Which of these 16 crystals that contain iridium comes to a density of 17.699 g/cm³ within 0.400 g/cm³? Candidates are taken one at a time, with PET-MAD-S 1.6 calculations in UPET 0.3.1. Each candidate's mean atomic mass is already on hand and is given in the table below.

```
candidate,mean atomic mass (u)
IrTeSe (Pmn2_1),132.93
IrSi (Pnma),110.15
Ir5Ru (C2/m),177.03
La2Pd3IrSi4 (P4mm),90.16
BaIr2Bi2 (I4/mmm),187.95
PdIrGe (P6_3/mmc),123.76
Y4Zn2CuIr (R-3m),92.77
NiPt2IrSi2 (R-3m),116.21
ZnCuPd2Ir4B4 (P1),96.16
CaHfZnIr (F-43m),119.04
VIrSi2 (Pmc2_1),74.83
IrRu (WC type),146.64
CuIr2 (I4/mcm),149.33
Cr3Co3Ir2 (P-6m2),89.65
AlPd2Ir2As (P4mm),116.53
Ir2SbAsS2 (P2_1),107.54
```

Earlier results for crystals that contain iridium show that those with a higher mean atomic mass mostly have a higher density, which guides the choice here. First up is PdIrGe, which gives 14.187 g/cm³. The value falls short, so we pick CuIr2, with a higher mean atomic mass of 149.33 u. Result: 18.200 g/cm³. The last two results, joined by a straight line, point to a mean atomic mass of about 146.14 u. Running IrRu (146.64 u), the nearest remaining, gives 17.474 g/cm³. This crystal meets the target of 17.699 g/cm³, so no further candidates need checking.